### Search over biaxial strain in the (001) plane for a set band gap of Al2O3 (C2/m)

The question is which biaxial strain in the (001) plane brings the band gap of Al2O3 (C2/m) to 6.50 eV, within 0.02 eV. Calculations with HSE06@PBE in GPAW 26.7.0 answer it. Structure relaxation used a different method: PBEsol. The available settings are -1.6, -0.8, 0, +0.8 and +1.6 %. No others can be run.

Starting at 0 % yields 6.47 eV. This undershoots the target. A second setting, -0.8 %, tests the direction. The result is 6.56 eV. The search finds no suitable setting. -0.8 % and 0 % are adjacent, and 6.50 eV lies between their results. Both miss the tolerance. The best of the two is 0 %, at 6.47 eV. A linear estimate places the target at about -0.27 %.